# Target volume per atom of InAs (zinc blende): determination of the share of In replaced by Ga

At which share of In replaced by Ga does the volume per atom of InAs (zinc blende) reach 25.16 Å³, within 0.30 Å³? Calculations with PBE in VASP answer this. The choice of setting is restricted to 0, 25, 50, 75 and 100 %.

At 0 %, the first result is 29.65 Å³.
The first run used an extreme setting and gave a value that is too high, which leaves settings on one side only. The next is 25 %, giving 28.12 Å³.
A straight line through the last two runs reaches the target at about 73 %. The nearest available setting, 75 %, gives 25.21 Å³.
This meets the target within the tolerance, and no further runs are needed.